A search over crystals that contain tellurium for a chosen minimum direct gap

The task is to find, among 9 crystals that contain tellurium, a crystal whose minimum direct gap is 0.619 eV to within 0.060 eV. Each candidate is calculated in turn with PW91, using FLEUR. Before these calculations, all structures were relaxed with a different method, LDA. We can use the mean atomic mass, which is already known for all candidates, and which the table below lists.

| candidate | structure | mean atomic mass (u) |
|---|---|---|
| BaAgTeF | P4/nmm | 97.9 |
| BaAuTeF | P4/nmm | 120.2 |
| Cd4Te3Se | P-43m | 113.9 |
| BaLiTeF | P4/nmm | 72.7 |
| GeSnTe2 | Cm | 111.6 |
| BaCuTeF | P4/nmm | 86.9 |
| Cd2TeSe | P3m1 | 107.8 |
| Pb4Te3Se | R-3m | 161.3 |
| Pb3TeSeS | P3m1 | 143.4 |

For crystals that contain tellurium, earlier results suggest that a higher mean atomic mass mostly goes with a smaller minimum direct gap. This trend helps us decide which candidate to try next.

Our first choice is BaLiTeF. Its minimum direct gap is 2.647 eV. Since we are above the target, the next candidate should have a higher mean atomic mass. We choose Pb3TeSeS, whose mean atomic mass is 143.4 u, and get 0.373 eV. That falls short of the target, so we move to BaAuTeF, which has a lower mean atomic mass of 120.2 u. The calculation gives 0.656 eV. With this result the search is over, because this crystal is the one being sought.